**Screening crystals of three elements for a wanted maximum zone-centre phonon frequency without LO shift**

Among 14 crystals of three elements, one with a maximum zone-centre phonon frequency without LO shift of 593.1 cm⁻¹ (tolerance 20.0 cm⁻¹) is sought. Each candidate is calculated in turn with HSE06 in the unnamed code. Mean nearest-neighbour distance for each candidate, from earlier calculations:

```
candidate         structure  mean nearest-neighbour distance (Å)
BaSnO3     cubic perovskite                               2.2315
ZrTi3Ge2               I4mm                               2.6898
BaZn2Ni                 R3m                               2.6584
HfTi3Ge2               I4mm                               2.6827
TiAlAg2              P4/mmm                               2.7956
Pd3PtSi8              Pm-3m                               2.4899
ZrTa3C4                Pmmm                               2.2317
TaNbGe               I4/mmm                               2.6601
NbAl5Ir2             I4/mmm                               2.5857
NiCu4Sn                  C2                               2.5764
Al2NiAg             Heusler                               2.6253
AlAuS2                I-42d                               2.3292
Al2CuRh3             P4/mmm                               2.5316
ScZnAu6              P4/mmm                               2.8819
```

Guide: for crystals of three elements, earlier results show a lower maximum zone-centre phonon frequency without LO shift mostly where the mean nearest-neighbour distance is larger.

The first candidate is Pd3PtSi8, with a maximum zone-centre phonon frequency without LO shift of 384.4 cm⁻¹. The result is too low. ZrTa3C4, with the smaller mean nearest-neighbour distance of 2.2317 Å, follows and gives 696.0 cm⁻¹. A straight line through the last two results puts the target at a mean nearest-neighbour distance of about 2.3170 Å. Nearest among those left is AlAuS2 (2.3292 Å), which gives 445.7 cm⁻¹. Result: none found. The results so far and the search rule place the wanted mean nearest-neighbour distance between 2.2317 Å and 2.3292 Å, but no untried candidate lies in that range. Closest: ZrTa3C4, with 696.0 cm⁻¹.